The task is to tune the biaxial strain in the (001) plane for ScAs (rock salt) until its strain normal to the plane is −0.257 %, give or take 0.060 %. Each run is a PBEsol calculation in the unnamed plane-wave code. The available settings are -2, -1, +1 and +2 %. No other values can be run.

First run: −1 %. Result: 0.300 %.

The current result is too high. We know that a crystal that is stretched in a plane usually gets thinner across it. So we move to +2 %. The result there is −0.581 %.

The linear estimate from the last two runs is about +0.9 %. We take +1 %, the closest available setting. The result is −0.294 %.

This is within the tolerance. The search ends after three runs.